The task: find the thickness of a film with (001) faces at which the surface energy of NbGe2 (I4/mmm) comes to 1.426 J/m², within 0.004 J/m². The runs use PBEsol in GPAW. For this search, the available settings are 4.2, 8.5, 12.7 and 17 Å. Values in between cannot be calculated.

Run one is at 17 Å. It yields 1.383 J/m². Because the first run sat at the end of the range and came out too low, only one side can be searched. 12.7 Å is tried next. It yields 1.404 J/m².

That step went the right way, but not far enough. So 4.2 Å, further on, comes next. It gives 1.463 J/m². Between 4.2 Å and 12.7 Å the target is crossed. So the next run is at 8.5 Å. It gives 1.425 J/m². That is close enough to 1.426 J/m². The search stops after four runs.